## Finding the biaxial strain in the (100) plane that gives ZrTi2TaSi4 (Pmmm) a target volume per atom

We look for the biaxial strain in the (100) plane that brings the volume per atom of ZrTi2TaSi4 (Pmmm) to 15.05 Å³, with a tolerance of 0.02 Å³. Each run uses PET-OMAD-S in UPET 0.3.1. For this task, you pick your runs from -3.6, -2.4, -1.2 and 0 % and from nothing else.

You start at 0 % and obtain 15.35 Å³. So far the result is too high. We know that stretching a crystal usually gives it more volume. This tells us which side to search, and the next run uses -1.2 %, which gives 15.18 Å³. A straight line through the two latest points meets the target at roughly -2.1 %. At -2.4 %, the nearest setting, the result is 15.04 Å³. The value is within the tolerance, and the search ends after three runs.

All runs from the steps above appear in the next table, in the order in which they were made.

```
strain (%)  volume per atom (Å³)
0                          15.35
-1.2                       15.18
-2.4                       15.04
```